## Choosing the share of Al replaced by Ga that gives MgAl2O4 (spinel) a wanted Poisson's ratio

We look for the share of Al replaced by Ga at which MgAl2O4 (spinel) has a Poisson's ratio of 0.3016. A deviation of up to 0.0010 is accepted. The calculations use HSE06 in VASP. Calculations are available only at 0, 25, 75 and 100 %.

The search starts at 0 %. The result is 0.2761.

The first run was made at a setting at one end of the range, and its value was too low, so only settings on one side remain. The next run therefore uses 25 %, which gives 0.2818.

The value moved toward the target without reaching it. The search continues in the same direction at 100 %. It yields 0.3020.

The result falls inside the tolerance. The search is complete.

If we interpolate between the runs, exactly 0.3016 corresponds to about 98.5 %.